What biaxial strain in the (110) plane brings the density of Si (diamond) to 2.293 g/cm³? We accept anything within 0.005 g/cm³ and find it with PBEsol calculations in VASP. The settings we can run are -1.6, -0.8, 0, +0.8 and +1.6 %, and those are the only ones available to us.

The first run is at 0 %, and it gives 2.324 g/cm³. Here the physics tells us where to go: stretching a crystal usually lowers its density. Our value is too high, so we step to +1.6 % and get 2.269 g/cm³. If we draw a straight line through the last two points, it hits the target near +0.90 %. So we run at +0.8 %, the closest available setting, and get 2.296 g/cm³. That is within the tolerance of the target, so the search ends here.